# Which of the crystals of space group Imm2 that contain phosphorus has the wanted band gap

There are 11 crystals of space group Imm2 that contain phosphorus to choose from. The target is a band gap of 0.731 eV, with a tolerance of 0.050 eV. The candidates are calculated one after another with PBEsol in FLEUR. Before these calculations, all structures were relaxed with PBE.

The mean atomic mass is already known for every candidate. It is listed in the table below.

```
candidate  mean atomic mass (u)
TaCrP2                       74
TaNbAsP                      95
AlGa2As2P                    58
In3AsP2                      80
AlGaInP3                     51
AlIn4P5                      64
B3SbP2                       36
Ga2InP3                      58
TaNbP2                       84
Al3AsP2                      36
TiVP2                        40
```

The choice of candidate follows earlier results. For crystals of space group Imm2 that contain phosphorus, the band gap mostly falls as the mean atomic mass rises.

The first candidate is Ga2InP3. Its band gap comes out as 0.948 eV. The last result is above the target. So I looked for a higher mean atomic mass. TaCrP2 has a mean atomic mass of 74 u and gives 0.000 eV. I drew a straight line through the last two results. It meets the target at a mean atomic mass of roughly 62 u. AlIn4P5 is nearest to this, with 64 u, and gives 0.757 eV. The result lies within the tolerance. This crystal is the answer, found after three runs.